Calculations with rev-vdW-DF2 (Quantum ESPRESSO 7.5) were run on one candidate after the other to find which of 12 crystals that contain lead has a minimum direct gap of 2.4 eV, with a tolerance of 0.1 eV. Already available for all candidates is the mean atomic mass, as listed here.

```
candidate    structure  mean atomic mass (u)
Sn5PbO6           P4mm                    75
PbBi2Sb2Te7       P3m1                   147
SrPbPI             R3m                   113
GePb3O4             Cm                    95
Pb4SeS3         P4/mmm                   125
Pb8TeSe5S2          Pm                   140
Sn2Pb2Se3S          Pm                   115
SnPb4Te4S          R3m                   149
CdPbO2            C2/m                    88
GePbO2              Pc                    78
SnPbO3            P4mm                    75
PbO           wurtzite                   112
```

Earlier results for crystals that contain lead show that those with a higher mean atomic mass mostly have a smaller minimum direct gap. This trend guided the choice of candidates. Calculation starts with GePb3O4, which gives 1.9 eV. Since the value is below the target, the next choice is GePbO2, whose mean atomic mass is lower at 78 u. The result is 2.4 eV. This crystal is therefore the one sought, and the search ends here.